I ran PBE+D3(BJ) in VASP to find the biaxial strain in the (110) plane at which GeO2 (Fd-3m) reaches a minimum direct gap of 2.55 eV. The tolerance was 0.02 eV. The structures were not relaxed with the method used here. That step was done with PBEsol. Any run would have to use one of -2, -1, 0, +1 and +2 %.

At 0 %, the first result is 2.48 eV. This is too low. I needed a second point to see the direction. At +2 % I get 2.07 eV. The last step moved the result away from the target. -2 %, on the opposite side, gives 2.61 eV. The target is bracketed by -2 % and 0 %. A run at -1 %, between the two, gives 2.56 eV. This is close enough to 2.55 eV. The search ends after four runs. For exactly 2.55 eV, interpolation between the runs gives about -0.87 %.